Finding the biaxial strain in the (001) plane that gives Hf2Au (I4/mmm) a chosen volume per atom

At which biaxial strain in the (001) plane does the volume per atom of Hf2Au (I4/mmm) reach 20.015 Å³, within 0.010 Å³? PBEsol calculations in VASP 6.6.1 answer this. Runs are possible at 0, +0.8, +1.6 and +2.4 %, and at no other setting.

We start at +0.8 % and obtain 19.829 Å³. We know that stretching a crystal usually gives it more volume. With the current value too low, this points to +2.4 %, which yields 20.009 Å³. That is close enough to the target 20.015 Å³, and the search ends. It takes two runs in total.